# A volume per atom to order: choosing from crystals of space group P-3m1 that contain sulfur

Using PET-OMAD-S in UPET 0.3.1, I searched 10 crystals of space group P-3m1 that contain sulfur for a volume per atom of 30.1 Å³, within 0.3 Å³, one calculation at a time. Here is the mean atomic mass of each candidate, known in advance:

```
candidate  mean atomic mass (u)
Ba2TiSbS6                    64
SnPb2Te2S                   137
Pb3Te2S                     151
Ba2ZrTiS6                    61
TaNbPb2S4                   102
Ge3Te2S                      84
CsCu3S2                      65
Cd2PbSe2S                   104
Sn3Te2S                     107
La2SO2                       68
```

To pick the next candidate, I leaned on a pattern seen in earlier results for crystals of space group P-3m1 that contain sulfur: where the mean atomic mass is higher, the volume per atom is mostly larger as well.

First up is Cd2PbSe2S, with a volume per atom of 23.3 Å³. The result is below the target, so I picked Pb3Te2S, whose mean atomic mass is higher at 151 u. It gives 30.7 Å³. Fitting a straight line to the last two results suggests a mean atomic mass of about 147 u. The nearest remaining candidate, SnPb2Te2S with 137 u, gives 30.0 Å³. This crystal fits the target of 30.1 Å³, and I stopped there after three runs.